The search described below seeks the biaxial strain in the (10-10) plane at which GaBO3 (R-3c) has a band gap of 5.70 eV, within 0.03 eV, with every run done with HSE06@PBE in GPAW. The crystal structures used here had been relaxed beforehand with r2SCAN. Runs are available at 0, +1, +2 and +3 % and at no other settings, which means the setting in question can only be one of these.

The search begins at 0 %, where the result is 6.12 eV. With the first run placed at an extreme setting and its result too high, the remaining choices all lay on one side of it. The search therefore continued with +1 %, and the result there was 5.92 eV. Drawing a straight line through the two most recent points puts the target at roughly +2.1 %, and the run at +2 %, the nearest available setting, yields 5.71 eV. This satisfies the tolerance, and the search is complete.